Looking through crystals that contain barium for the right formation energy

Here is the search for a formation energy of -2.25 eV/atom, within 0.09 eV/atom, among 13 crystals that contain barium. Each candidate was calculated in turn with r2SCAN in VASP 6.6.1. The table below collects the volume per atom of the candidates from earlier calculations.

| candidate | volume per atom (Å³) |
|---|---|
| Ba2CuO3 (Immm) | 17.0 |
| BaCaTi2O6 (P4mm) | 12.2 |
| Ba4Ge2TeSe4S3 (Pm) | 31.2 |
| BaRu2As2 (I4/mmm) | 21.5 |
| BaTiO3 (Amm2) | 13.1 |
| BaSn2PbO6 (Pmm2) | 14.0 |
| BaSrZrTiO6 (Pmmm) | 13.5 |
| BaMg2O3 (Immm) | 13.2 |
| BaHfAl2O6 (R32) | 10.8 |
| Ba4Bi3 (I-43d) | 43.4 |
| BaHfSb2O8 (P-3m1) | 17.8 |
| BaTi2PbO6 (P4/mmm) | 12.4 |
| BaAl2SnO6 (P4/mmm) | 10.7 |

To choose, I relied on what earlier results show for crystals that contain barium: where the volume per atom is larger, the formation energy is mostly higher too.

First up was BaTi2PbO6, with a result of -3.01 eV/atom. Too low, so I picked BaRu2As2, whose volume per atom of 21.5 Å³ is larger. Its result was -0.82 eV/atom. Going by a straight line through the last two results, a volume per atom of about 15.6 Å³ should hit the target. That made Ba2CuO3, with 17.0 Å³, the next choice, and it gave -2.22 eV/atom. That matches the target of -2.25 eV/atom, so the search among the crystals ended here after three runs.